# Pressure as a control on the volume per atom of YScAl2O6 (R32)

The aim here is to find the pressure at which YScAl2O6 (R32) attains a volume per atom of 9.56 Å³, to within 0.01 Å³. The volume per atom is computed with PET-MAD-S 1.6 in UPET. Calculations are available only at the following settings: 0, 1.5, 3, 4.5 and 6 GPa.

We begin at 0 GPa, where the calculation yields 9.80 Å³. The current value is too high, and the physics offers a clear guide here: pressure lowers the volume per atom. Following this, the search turns to 1.5 GPa, where the value is 9.72 Å³. A straight line through the last two runs reaches the target at about 4.5 GPa. The nearest available setting is 4.5 GPa, which gives 9.59 Å³. The direction was correct, though the step was not large enough. At 6 GPa, further on, the value is 9.52 Å³. The search ends without a suitable setting. The target, 9.56 Å³, falls between the results for 4.5 GPa and 6 GPa, two adjacent settings, and neither lies within the tolerance. The nearer result is that of 4.5 GPa, at 9.59 Å³. Interpolating linearly between them suggests the target would be reached near 5.1 GPa.